Screening films that contain tin for a target surface energy

The task is to find, among 12 films that contain tin, one whose surface energy is 0.165 J/m² to within 0.040 J/m². Each candidate is calculated separately with PET-OMat-S in UPET. Earlier calculations give the mean nearest-neighbour distance of each candidate, as listed in the table below.

| candidate | crystal structure | film | mean nearest-neighbour distance (Å) |
|---|---|---|---|
| InPdSn2(11-20) | P-3m1 | 4.5 Å | 2.7279 |
| MnRh2Sn(110) | Heusler | 6.6 Å | 2.6383 |
| Cu2Sn3(0001) | P6_3/mmc | 6.3 Å | 2.6776 |
| AgPd2Sn2(11-20) | P3m1 | 6.7 Å | 2.7250 |
| SiGeSnN4(100) | P2_1/m | 14.2 Å | 1.8158 |
| Si6Ge2SnC3(010) | Cm | 5.4 Å | 2.0062 |
| Ge3SnPb2(100) | I-4m2 | 9.0 Å | 2.7556 |
| Mn2WSn(110) | Heusler | 4.3 Å | 2.5324 |
| GeSnN2(010) | Ima2 | 3.8 Å | 1.8858 |
| Sn4As3(10-11) | R-3m | 7.2 Å | 2.7725 |
| ZrCo2Sn(110) | Heusler | 8.8 Å | 2.5953 |
| GeSn2Te2Se(11-20) | P3m1 | 8.7 Å | 2.8148 |

The choice is guided by earlier results for films that contain tin, in which a larger mean nearest-neighbour distance mostly comes with a lower surface energy.

We begin with Ge3SnPb2(100). Its surface energy comes out as 0.513 J/m². The value exceeds the target, which points to a crystal with a larger mean nearest-neighbour distance. GeSn2Te2Se(11-20) has 2.8148 Å, and its calculation gives 0.173 J/m². Since this result lies within the tolerance, this crystal is the one sought.